At what biaxial strain in the (100) plane does the in-plane stress of TiVSi4 (F222) reach 4.097 GPa, within 0.800 GPa? Calculations with PBEsol in ABINIT answer the question. The calculations could be run only at -2, -1, +1 and +2 %.

The first run, at −1 %, gives −4.409 GPa. So far the value is too low. Physics tells us that more stretching needs more tensile stress. That points the search toward +2 %. The run there gives 7.511 GPa. Drawing a straight line through the last two results points to about +1.1 %. The closest setting we can use is +1 %. It gives 3.968 GPa. That counts as a match for 4.097 GPa. The search stops after three runs.